# Log: in-plane stress of ZrTa4C5 (C2/m) as a function of biaxial strain in the (001) plane

Using PET-OMat-S in UPET, I vary the biaxial strain in the (001) plane until the in-plane stress of ZrTa4C5 (C2/m) is 6.45 GPa to within 1.00 GPa. The settings open to me are -2.4, -1.2, +1.2 and +2.4 %, and nothing else.

The first run, at -1.2 %, gives -7.70 GPa. The current value is too low, and more stretching needs more tensile stress. That points me to +1.2 %, which came out at 7.01 GPa. That meets the target: +1.2 % gives 7.01 GPa, after two runs in total.